Among 11 crystals of two elements, the question is which has a net spin moment per atom of 1.83 μB, within 0.06 μB. To answer it, candidates are calculated in turn with SCAN in GPAW 26.7.0. All structures were first relaxed with PBEsol. Only then were the listed properties calculated, with a different method. The table below lists the density of states near the Fermi level of each candidate, taken from earlier calculations.

| candidate | DOS within 0.2 eV of the Fermi level (states/eV per atom) |
|---|---|
| FePd (NiAs type) | 0.84 |
| CrB2 (P6/mmm) | 0.42 |
| Fe2Pd (I4/mmm) | 0.83 |
| CrP2 (P6/mmm) | 0.55 |
| CoOs (CsCl type) | 0.76 |
| CoSi (P4/mmm) | 0.43 |
| MnZn3 (Cu3Au type) | 0.46 |
| FeNi (R-3m) | 0.81 |
| CoSi (CsCl type) | 0.29 |
| Fe3Ni (Cu3Au type) | 0.95 |
| CoPd (P4/mmm) | 0.77 |

Earlier data on crystals of two elements show a tendency that helps here. Those with a higher density of states near the Fermi level mostly also have a larger net spin moment per atom, and the next candidate is chosen accordingly.

For CrB2, the first candidate, the calculated net spin moment per atom is 0.62 μB. The value is too low. A higher density of states near the Fermi level should help, so Fe2Pd (0.83 states/eV per atom) is next. Its result is 2.07 μB. Joining the last two results by a straight line, the target falls at a density of states near the Fermi level of roughly 0.76 states/eV per atom. Among those left, CoOs with 0.76 states/eV per atom is nearest, and its result is 0.99 μB. A straight line through the last two results puts the target at a density of states near the Fermi level of about 0.81 states/eV per atom. Of the candidates left, FeNi comes nearest (0.81 states/eV per atom), and it gives 1.75 μB. After four runs, the search ends without a match. The results so far and the rule that guided the search place the wanted crystal at a density of states near the Fermi level between 0.81 states/eV per atom and 0.83 states/eV per atom, yet none of the untried candidates falls in that range. The closest result was that of FeNi, at 1.75 μB.